A search of crystals that contain magnesium for a specified band gap

From 12 crystals that contain magnesium, a crystal is to be identified whose band gap is 1.4 eV, within 0.2 eV. The band gap is obtained one candidate at a time from r2SCAN calculations in the unnamed code.

For each candidate, the volume per atom has already been calculated. The values are as follows.

<table>
<tr><th>candidate</th><th>structure</th><th>volume per atom (Å³)</th></tr>
<tr><td>MgO</td><td>NiAs type</td><td>9.42</td></tr>
<tr><td>SrMg2O3</td><td>I4/mmm</td><td>12.54</td></tr>
<tr><td>MgS</td><td>P6_3/mmc</td><td>21.11</td></tr>
<tr><td>MgO2</td><td>R-3m</td><td>9.96</td></tr>
<tr><td>SrMg</td><td>CsCl type</td><td>36.97</td></tr>
<tr><td>MgS</td><td>NiAs type</td><td>17.69</td></tr>
<tr><td>Mg2Si</td><td>Fm-3m</td><td>21.23</td></tr>
<tr><td>Mg3MoN4</td><td>Pmn2_1</td><td>12.80</td></tr>
<tr><td>MgTe</td><td>wurtzite</td><td>33.81</td></tr>
<tr><td>Mg3CdSe4</td><td>I4/mmm</td><td>21.24</td></tr>
<tr><td>MgW</td><td>Cmmm</td><td>16.93</td></tr>
<tr><td>MgI2</td><td>fluorite</td><td>35.32</td></tr>
</table>

The choice is guided by earlier results for crystals that contain magnesium: where the volume per atom is larger, the band gap mostly takes a smaller value. The first candidate is MgO, whose band gap comes out as 5.3 eV. Since the value is too high, a candidate with a larger volume per atom is chosen, namely MgI2 (35.32 Å³). The calculation gives 1.3 eV. This lies within the tolerance, and the crystal is accordingly the one sought.